At what strain along [0001] under uniaxial stress does the density of CaMg2Bi2 (P-3m1) reach 5.959 g/cm³, within 0.008 g/cm³? To be settled by LDA calculations in VASP. Only -1.5, 0, +1.5 and +3 % can be run, and nothing else is available.

At 0 % the result is 5.913 g/cm³.

The result is too low, and stretching a crystal usually lowers its density. Moved to −1.5 % accordingly, which gives 5.964 g/cm³. That meets the target of 5.959 g/cm³ within tolerance. No further runs needed.